For 12 crystals of space group Amm2 that contain tungsten, the shear modulus is computed one by one with PET-OMat-S using UPET, until a value of 134 GPa within 5 GPa is found. Earlier calculations have given the volume per atom for every candidate. These values are collected below.

```
candidate  volume per atom (Å³)
MnWSi2                   13.105
Co5RhW2                  12.073
TaNb4W8Mo                16.799
NbWSi2Ge2                15.091
TaW2CN2                  10.669
WMoSi3Ge                 14.032
ZrCo2WO8                 13.682
Cr2WB3                    9.161
NbWSi4                   14.457
TaWSi3Ge                 14.614
VWB2                      9.789
Ta2WMoC4                 11.004
```

The choice is guided by earlier results for crystals of space group Amm2 that contain tungsten, in which the shear modulus is mostly lower where the volume per atom is larger.

1. The search is begun with WMoSi3Ge, for which 148 GPa is obtained.
2. Too high a value calls for a larger volume per atom, and TaWSi3Ge, with 14.614 Å³, is calculated next, yielding 139 GPa.

This is the crystal that was sought, and the search ends after two runs.